Here I look among 13 crystals of two elements for one with a band gap of 10.8 eV within 0.4 eV, calculating each candidate in turn with evGW0@r2SCAN in VASP. All structures were first relaxed with HSE06+D3, and I used them as they were. The table lists the mean atomic mass, which I already have for all candidates.

| candidate | mean atomic mass (u) |
|---|---|
| SnS2 (P6_3mc) | 60.94 |
| Sb2Se3 (Pnma) | 96.09 |
| GaS (P6_3/mmc) | 50.89 |
| AsCl5 (C2/m) | 42.03 |
| CO2 (rutile) | 14.67 |
| GeBr3 (R-3) | 78.09 |
| AsCl3 (R-3) | 45.32 |
| MoS2 (P6_3/mmc) | 53.36 |
| CO2 (P4_2/mnm) | 14.67 |
| AuCl3 (P2_1/c) | 75.83 |
| HgCl2 (CdI2 type) | 90.50 |
| GeI3 (R-3) | 113.33 |
| GeCl3 (R-3) | 44.75 |

I choose using a trend from earlier results for crystals of two elements: where the mean atomic mass is higher, the band gap is mostly smaller.

First I calculate GeBr3: 5.7 eV.

Since that falls short, I pick AsCl5, with the lower mean atomic mass of 42.03 u. Its result is 3.4 eV.

This is against the rule of thumb: AsCl5 lies further from the target. Other factors besides the mean atomic mass matter, so I keep searching. To bring the value up I need a lower mean atomic mass, so I calculate CO2 (rutile) (14.67 u) and find 11.0 eV.

This is the crystal I was looking for, found after three runs.